Goal: find the biaxial strain in its plane at which the minimum direct gap of WMoO6 (single layer) equals 3.76 eV to within 0.04 eV. Method: GLLB-SC calculations in GPAW. The crystal structures were relaxed beforehand with a different method, r2SCAN. The available settings are -2, -1, 0 and +1 %. Values between them cannot be run.

The first run, at 0 %, gives 3.64 eV. Too low. A single run does not say which way to change the setting, so the next run is at -2 %. It gives 3.18 eV.

The direction was wrong, so the next setting is on the other side: +1 %. It gives 3.84 eV. The target of 3.76 eV lies between the results of 0 % and +1 %. These two settings are neighbours, so there is nothing left to try between them, and neither result is within the tolerance. The closer result belongs to +1 %, at 3.84 eV. By linear interpolation, the target would be reached at about +0.6 %.